Identifying one of the crystals that contain caesium with a specified band gap

Among 14 crystals that contain caesium, a crystal with a band gap of 7.717 eV is sought, within a tolerance of 0.300 eV. Each candidate is calculated in turn, with G0W0@PBE in VASP. All calculations start from geometries relaxed with PBEsol. For all candidates, the mean atomic mass is available in advance. The values are as follows.

```
candidate          structure  mean atomic mass (u)
CsRbHfF6                P3m1                 56.76
Cs2SnBr6               Fm-3m                 95.99
CsGeI2Cl              P4/mmm                 98.96
CsTlGe2Cl6            P4/mmm                 69.53
Cs2NaLaCl6             Fm-3m                 64.04
Cs2SeBr6               Fm-3m                 91.58
CsI                rock salt                129.91
CsGeBr3                  R3m                 89.05
Cs2SnF6                Fm-3m                 55.39
Cs4Br3Cl               Im-3m                100.85
CsCdCl3     cubic perovskite                 70.33
Cs2SnCl6               Fm-3m                 66.36
CsAu3Se2               P-3m1                146.96
CsRbSnF6                P3m1                 50.12
```

Among crystals that contain caesium, a higher mean atomic mass has in earlier results mostly gone with a smaller band gap, and the selection is made accordingly. The search began with CsRbHfF6. Its band gap came out as 10.715 eV. The result exceeds the target. The next candidate is therefore Cs2SeBr6, whose mean atomic mass is higher at 91.58 u. Its result was 3.143 eV. A linear estimate from the last two results placed the target at a mean atomic mass of about 70.55 u. The nearest candidate left was CsCdCl3 (70.33 u), which gave 3.532 eV. As the value is too low, the search moved to a lower mean atomic mass, choosing Cs2NaLaCl6 (64.04 u). The calculation gave 7.748 eV. This identifies the crystal in question, and no further candidates were examined.